Using PBE+D3 in CP2K, we looked for the pressure at which the mean nearest-neighbour distance of Sb2Te3 (R-3m) equals 3.053 Å to within 0.004 Å. Runs are only possible at the following settings: 0, 2, 4 and 8 GPa.

At 0 GPa, the first calculation yields 3.075 Å. Our current value is too high. Physics points the way here: pressure usually brings the atoms closer together. Following that, we moved to 4 GPa and obtained 3.030 Å.

From a straight line through the previous two points, the target should lie at roughly 2.0 GPa. Running at the nearest setting, 2 GPa, gives 3.052 Å. With that, the result sits within the tolerance of the target, and the search closes after three runs.